A search over the pressure for a target mean nearest-neighbour distance of TaNbP2 (Cm)

The question is this. At which pressure does the mean nearest-neighbour distance of TaNbP2 (Cm) reach 2.4918 Å, within 0.0020 Å? Calculations with PBE in VASP will answer it. The choice of setting is limited. A run can be made at 0, 3, 6 and 12 GPa only.

We begin at 0 GPa. The result is 2.5369 Å. The current value is too high. We recall that pressure usually brings the atoms closer together. This points to 3 GPa as the next setting, and the calculation gives 2.5244 Å.

A straight line through the two latest results suggests about 10.8 GPa. Since 12 GPa is the nearest setting, we run there. It gives 2.4911 Å. The result is close enough to 2.4918 Å. The search is complete after three runs.